The search looked for a density of 4.7 g/cm³, within 0.1 g/cm³, among 10 crystals of space group P-43m. Each candidate was calculated in turn in VASP at the r2SCAN level. For all candidates, the mean atomic mass was known beforehand:

| candidate | mean atomic mass (u) |
|---|---|
| Ga4SbP3 | 62 |
| Rb4MoS4 | 63 |
| Ga4BiP3 | 73 |
| GaIn3Sb4 | 113 |
| Ga4BiAs3 | 89 |
| Sn3P4 | 69 |
| ZnCu3S4 | 48 |
| Ga4BiSb3 | 107 |
| Na3CaYSe4 | 57 |
| Zn4Se3S | 66 |

Earlier results for crystals of space group P-43m showed that those with a higher mean atomic mass mostly had a higher density, and this guided the choice of candidates. The search began with Ga4BiAs3, which gave 5.9 g/cm³. Since the value exceeded the target, the next candidate was Ga4SbP3, with a lower mean atomic mass of 62 u. Its result was 4.6 g/cm³. With this result the crystal sought was found, and no further candidates were calculated.